Crystals of space group Cm and their formation energies: finding the one we needed

We had 14 crystals of space group Cm and wanted one with a formation energy of -0.6148 eV/atom, give or take 0.1000 eV/atom. Each candidate took its own SevenNet-l3i5+D3(BJ) calculation in SevenNet 0.13.0, one after the other.

Here is the mean nearest-neighbour distance for each candidate, as known from earlier calculations.

| candidate | mean nearest-neighbour distance (Å) |
|---|---|
| Hf3Ti3N4O6 | 1.977 |
| GaIn5Sb5As | 2.732 |
| AlInSe3 | 2.510 |
| ScAlO3 | 1.859 |
| AlGa2InSb4 | 2.662 |
| Mg4ZnCdTe6 | 2.740 |
| BiSb3Te6 | 3.031 |
| GaIn5SbAs5 | 2.605 |
| In4Te5S | 2.695 |
| SiGeN2O | 1.708 |
| Zn8TeSeS6 | 2.357 |
| BiSb3Te4Se2 | 2.977 |
| Al5In3Sb4As4 | 2.544 |
| Mg3Cd3Se2S4 | 2.634 |

Earlier results for crystals of space group Cm showed that those with a larger mean nearest-neighbour distance mostly had a higher formation energy. We used that to guide the choice.

We picked GaIn5SbAs5 to start with, and it came out at -0.1627 eV/atom.

To bring the value down, the next pick had a smaller mean nearest-neighbour distance. It was Zn8TeSeS6, whose mean nearest-neighbour distance was 2.357 Å, and the result was -0.7543 eV/atom.

Joining the last two results with a straight line, we put the target at a mean nearest-neighbour distance of roughly 2.415 Å. We took AlInSe3, the closest one left at 2.510 Å, and got -0.6266 eV/atom.

This was the crystal we wanted, so we stopped there.